## On the dependence of the density of MgZnO2 (P3m1) on pressure

At which pressure does the density of MgZnO2 (P3m1) reach 4.133 g/cm³, within 0.020 g/cm³? Calculations with PBE in Quantum ESPRESSO are used to answer this. Calculations are available at 0, 2.5, 5, 7.5 and 10 GPa and at no other settings.

The search opens with a run at 2.5 GPa, which gives 4.201 g/cm³. It is known that pressure raises the density. Given a value that is too high, the search turns to 0 GPa, where the result is 4.119 g/cm³. The target of 4.133 g/cm³ is thereby met within the tolerance, after two runs in all. An interpolation between the runs places the exact value of 4.133 g/cm³ at about 0.43 GPa.